Which of these 9 crystals of space group R3 reaches a minimum optical phonon frequency of 142.92 cm⁻¹, to within 2.00 cm⁻¹? Candidates were calculated one by one, PET-OMat-S in UPET 0.3.1.

For reference, here is the bulk modulus of every candidate, taken from earlier calculations:

\begin{tabular}{lr}
\hline
candidate & bulk modulus (GPa) \\
\hline
Ti3Si3N8 & 195.98 \\
Co3NiSi3Ge & 190.45 \\
TiMn2MoO6 & 146.96 \\
Ti2MnPbO6 & 115.04 \\
HfTi2MnO6 & 172.21 \\
Hf3Si3N8 & 160.01 \\
Mg2NbAlS6 & 50.46 \\
Zr3Si3N8 & 147.53 \\
Sc2FeCoO6 & 175.81 \\
\hline
\end{tabular}

The choice is guided by earlier results for crystals of space group R3, where a higher bulk modulus mostly came with a higher minimum optical phonon frequency.

First candidate: Ti2MnPbO6, with a minimum optical phonon frequency of 97.10 cm⁻¹. Too low, so next a crystal with a higher bulk modulus: Sc2FeCoO6 (175.81 GPa), which gives 195.40 cm⁻¹. A linear estimate through the last two runs gives about 143.37 GPa in bulk modulus. The closest candidate not yet run is TiMn2MoO6, at 146.96 GPa. It gives 143.68 cm⁻¹. That is close enough to 142.92 cm⁻¹ to be within the tolerance, so this crystal is the one sought.